The mean nearest-neighbour distance of 13 crystals that contain yttrium is calculated one by one with r2SCAN in the unnamed plane-wave code until one comes within 0.04 Å of 2.62 Å.

The following table lists the candidates and their mean atomic masses, which are already known.

| candidate | structure | mean atomic mass (u) |
|---|---|---|
| La2YAlO6 | P4/mmm | 48.97 |
| YTaO4 | Pmn2_1 | 55.64 |
| Y6Al2O | Fm-3m | 67.04 |
| Y2SeO2 | I4/mmm | 57.76 |
| LuYAl2O6 | Imm2 | 41.38 |
| YSc2Ga2N5 | R-3m | 38.83 |
| Y4Sb2Se3 | P-43m | 92.90 |
| GdYCuO4 | Cmcm | 53.39 |
| ErYCu2 | Heusler | 95.81 |
| YInB2N4 | Cm | 35.17 |
| YAl3B2N6 | P3m1 | 22.96 |
| YAl4 | Imma | 39.37 |
| Y7ScIn4N12 | I4/mmm | 53.94 |

Since earlier results for crystals that contain yttrium show a higher mean atomic mass mostly going with a larger mean nearest-neighbour distance, the mean atomic mass is used to guide the choice.

The first result is that of YInB2N4: 1.68 Å.

The result is too low. Turning to a higher mean atomic mass, the next candidate is Y4Sb2Se3 (92.90 u), which gives 2.89 Å.

This is too high, so a crystal with a lower mean atomic mass is next: Y2SeO2, whose mean atomic mass is 57.76 u. It gives 2.43 Å.

The last two results, joined by a straight line, point to a mean atomic mass of about 72.27 u. Running Y6Al2O (67.04 u), the nearest remaining, gives 2.59 Å.

This crystal is the one that was looked for, and the search ends after four runs.